### Finding the biaxial strain in the (110) plane that gives Zr3VC4 (Pm-3m) a chosen in-plane stress

For Zr3VC4 (Pm-3m), we look for the biaxial strain in the (110) plane that gives an in-plane stress of 10.728 GPa, accepting a deviation of 1.000 GPa. The runs are done with CP2K at the LDA level. For this question, only the settings -2, -1, +1 and +2 % are open to us in the runs.

At +1 %, the first calculation gives 5.460 GPa.

Known from physics: more stretching needs more tensile stress. With the current value too low, the search moves to +2 % and obtains 10.494 GPa.

Since this value is within the tolerance, we stop here, after two runs.